At what strain along [001] under uniaxial stress does MgZn4O5 (C2/m) reach a density of 6.55 g/cm³, within 0.01 g/cm³? I addressed this with a series of rigid-ion Morse calculations in LAMMPS. Calculations can be carried out only at the following settings: 0, +0.75, +1.5 and +2.25 %.

My first run used 0 % and gave a value of 6.64 g/cm³. It is known that stretching a crystal usually lowers its density. As my value so far was too high, I moved to +0.75 %, where the calculation gave 6.62 g/cm³. I continued in the same direction to +1.5 %, as the last step had not gone far enough. This yielded 6.59 g/cm³. A linear estimate from the last two runs places the target near +2.50 %. I therefore ran at +2.25 %, the closest setting available, and obtained 6.56 g/cm³. With this value inside the tolerance, I stopped the search after four runs in total.